Finding a chosen longitudinal speed of sound among crystals of space group Immm that contain nitrogen

Here the question is which of 10 crystals of space group Immm that contain nitrogen gives a longitudinal speed of sound of 7.52 km/s. A deviation of 0.10 km/s is allowed. The longitudinal speed of sound is calculated candidate by candidate, using PET-OMat-S in UPET.

For each candidate, the volume per atom has already been calculated. The values are collected below.

```
candidate	volume per atom (Å³)
V3CN2	8.885
Zr3CN2	12.447
Ti2VCN2	9.495
Sc2AlN3	10.603
Zr4CrN5	11.584
Hf3Ti3Cr2N8	10.355
Hf3C2N	12.254
Y4InN5	14.434
Sc3Al2N5	10.349
Sc2InN3	12.028
```

The choice is guided by earlier results. In crystals of space group Immm that contain nitrogen, the volume per atom and the longitudinal speed of sound mostly move in opposite directions. A larger volume per atom points to a lower longitudinal speed of sound.

1. The first calculation is for Ti2VCN2. It gives a longitudinal speed of sound of 9.59 km/s.
2. That is too high. So the next crystal should have a larger volume per atom. The choice is Zr4CrN5, with a volume per atom of 11.584 Å³. It gives 7.57 km/s.

The search ends here. This crystal is the one sought.